# Worked problem: a target minimum direct gap among crystals of space group P3m1 that contain carbon

From 11 crystals of space group P3m1 that contain carbon, find one with a minimum direct gap of 3.346 eV, to within 0.080 eV. Candidates are calculated singly with PBE in Quantum ESPRESSO 7.5.

The volume per atom of each candidate is known from earlier calculations:

| candidate | volume per atom (Å³) |
|---|---|
| Si2SnC3 | 12.77 |
| Si3SnC4 | 11.92 |
| Si2GeC3 | 11.41 |
| GeSiC2 | 11.34 |
| Si5GeC6 | 10.77 |
| Si3PbC4 | 12.36 |
| Sc2SeC | 21.40 |
| VGaC2 | 12.30 |
| Si7GeC8 | 10.69 |
| Sc2CS | 20.03 |
| Si4SnC5 | 11.60 |

Guide for the choice: in earlier results for crystals of space group P3m1 that contain carbon, the minimum direct gap is mostly smaller where the volume per atom is larger.

The search begins with Sc2SeC, which gives 1.155 eV. Since the value is too low, the search moves to a smaller volume per atom. The choice is Si3SnC4 (11.92 Å³), which gives 2.565 eV. Too low. Next is Si7GeC8, chosen for its smaller volume per atom of 10.69 Å³, and it gives 3.334 eV. Since this result meets the target within the tolerance, this crystal is the answer.